Of 16 sheets that contain selenium, the aim was to identify one with an in-plane Young's modulus of 55.33 N/m, to within 3.00 N/m. The in-plane Young's modulus was obtained with PET-OMAD-S in UPET, candidate by candidate.

Earlier calculations had provided the mean nearest-neighbour distance for every candidate. These values are given in the following table.

| candidate | mean nearest-neighbour distance (Å) |
|---|---|
| Ta2SiSe2 | 2.5493 |
| W2SeS3 | 2.4172 |
| Nb2SeS3 | 2.4813 |
| Ti3SeS5 | 2.4037 |
| W2MoSe6 | 2.5200 |
| In2TeSe | 2.7340 |
| GeSb2Te2Se2 | 2.8425 |
| TaSe2 | 2.5832 |
| WSe2 | 2.5232 |
| In4Te2SeS | 2.6505 |
| BiSbSe3 | 2.8453 |
| Hf3SeS5 | 2.5369 |
| TiSe2 | 2.5339 |
| Ga3In3Te3Se2S | 2.5809 |
| GeSnTeSe | 2.6909 |
| Ga6Te2SeS3 | 2.4383 |

Among sheets that contain selenium, earlier results had shown that a larger mean nearest-neighbour distance was mostly accompanied by a lower in-plane Young's modulus. I used this to choose the next candidate.

Starting with W2SeS3, the in-plane Young's modulus was found to be 130.05 N/m.

This was too high, so a crystal with a larger mean nearest-neighbour distance was tried next: In2TeSe, with a mean nearest-neighbour distance of 2.7340 Å. It gave 41.02 N/m.

From the last two results, a straight line suggested a mean nearest-neighbour distance of about 2.6831 Å. Among those left, GeSnTeSe was nearest at 2.6909 Å, and its result was 32.32 N/m.

Against the rule of thumb, the result for GeSnTeSe lay further from the target than before. The mean nearest-neighbour distance therefore did not account for everything, and the search proceeded. To bring the value up, the search moved to a smaller mean nearest-neighbour distance: Ga3In3Te3Se2S, with 2.5809 Å, gave 45.25 N/m.

Based on a linear estimate from the last two results, the target corresponded to a mean nearest-neighbour distance of about 2.4951 Å. Next came Nb2SeS3, the nearest remaining candidate (2.4813 Å), which gave 64.82 N/m.

A linear estimate from the last two results put the target near a mean nearest-neighbour distance of 2.5296 Å. The closest remaining candidate was TiSe2 (2.5339 Å), which gave 53.59 N/m.

The search therefore ended with this crystal, which came within the tolerance of the target.